**Setting the density of SiO2 (P3_121) through the pressure**

At which pressure does the density of SiO2 (P3_121) come to 3.021 g/cm³, within 0.020 g/cm³? I answered this with calculations using LAK in VASP 6.6.1. Only 0, 2, 4 and 8 GPa can be used as settings.

A first run at 0 GPa results in 2.653 g/cm³. The value so far is too low. Since pressure raises the density, I moved to 2 GPa, which gave 2.763 g/cm³. Drawing a straight line through the two most recent results puts the target at roughly 6.7 GPa. The nearest setting I can use is 8 GPa. It gives 3.019 g/cm³. The value is within the tolerance, so the search was complete after three runs.